## Matching a target density of states near the Fermi level in TiNb3O8 (Immm) by varying the biaxial strain in the (001) plane

The biaxial strain in the (001) plane is sought at which the density of states near the Fermi level of TiNb3O8 (Immm) reaches 0.292 states/eV per atom, within 0.004 states/eV per atom. This is answered by calculations with r2SCAN+rVV10 in VASP. For the structures, an earlier relaxation with r2SCAN was used. Calculations can be carried out at -3, -2, -1 and 0 %, and at no other settings.

A first run at 0 % gives 0.351 states/eV per atom.

Too high a value was returned by the first run. That run had been made at an extreme setting. For this reason the remaining candidates all lie on one side, and −1 % is taken next. The result is 0.321 states/eV per atom.

By a linear estimate, about −2.0 % is needed. This is rounded to −2 %. There, 0.294 states/eV per atom is obtained.

The target of 0.292 states/eV per atom is therefore reached within the tolerance. The search stops here.